Determination of the biaxial strain in the (0001) plane at which ZrTaNb4N6 (P3m1) attains a target volume per atom

We searched for the biaxial strain in the (0001) plane that brought the volume per atom of ZrTaNb4N6 (P3m1) to 10.37 Å³, within 0.02 Å³, using PBEsol calculations performed with Quantum ESPRESSO 7.5. The grid of settings comprised -1.5, -0.75, 0, +0.75 and +1.5 % only.

The initial setting was 0 %, giving 10.61 Å³.

Because stretching a crystal usually gives it more volume, and the result up to that point was too high, -0.75 % was chosen next. It gave 10.50 Å³.

A straight line through the last two runs reached the target at about -1.64 %. The nearest available setting was -1.5 %, which gave 10.38 Å³.

The value was within the tolerance, and the search was complete after three runs.